# Tuning the band gap of InCuSi2O6 (R3) by biaxial strain in the (0001) plane

Target: a band gap of 0.783 eV within 0.005 eV for InCuSi2O6 (R3). Variable: biaxial strain in the (0001) plane. Calculations: LAK, VASP. The geometries used here come from a relaxation with HSE06. Only the settings -0.5, 0, +0.5 and +1 % are available for calculation.

First result, at 0 %, is 0.816 eV. Since the value is too high and one run cannot show the direction, the next run is at −0.5 %. It gives 0.845 eV.

By a straight line through the last two points, the target lies at about +0.57 %. Next run at +0.5 %, the nearest possible setting, gives 0.784 eV. 0.784 eV at +0.5 % is within the tolerance. Search finished after three runs.